**Matching a wanted defect formation energy across germanium vacancies**

Which of 9 germanium vacancies reaches a defect formation energy of 10.092 eV, within 0.300 eV? To answer this, the defect formation energy is computed with LDA in Quantum ESPRESSO for one candidate at a time.

Earlier calculations already provide the maximum shift of a host atom for every candidate, and these values are collected in the following table.

| candidate | crystal structure | defect | max. shift of a host atom (Å) |
|---|---|---|---|
| Ge3N4 | P6_3/m | Ge vacancy, cell of 27 atoms | 0.2 |
| Nb5Ge3 | I4/mcm | Ge vacancy (10-fold site), cell of 31 atoms | 0.1 |
| V3Ge | Pm-3n | Ge vacancy, cell of 31 atoms | 0.0 |
| Mo3Ge | Pm-3n | Ge vacancy, cell of 31 atoms | 0.1 |
| SiGeSnN4 | P2_1/m | Ge vacancy, cell of 27 atoms | 0.3 |
| Ge2SiN4 | Pm | Ge vacancy (site 3 of 4), cell of 27 atoms | 0.2 |
| Si2GeN4 | R3m | Ge vacancy (4-fold site), cell of 27 atoms | 0.2 |
| MgGePb2N4 | I-4 | Ge vacancy, cell of 31 atoms | 0.3 |
| GeO2 | P4_2/mnm | Ge vacancy, cell of 23 atoms | 0.1 |

Earlier results for germanium vacancies indicate that a larger maximum shift of a host atom mostly goes with a higher defect formation energy, and the workflow uses this to choose among the candidates.

Beginning with the Ge vacancy in GeO2, the workflow obtains a defect formation energy of 6.134 eV. The result falls short of the target, so the search moves to the Ge vacancy in Ge3N4, whose maximum shift of a host atom of 0.2 Å is larger. It gives 10.029 eV. Since the result lies within the tolerance around the target of 10.092 eV, this crystal is the one sought, and the search is complete.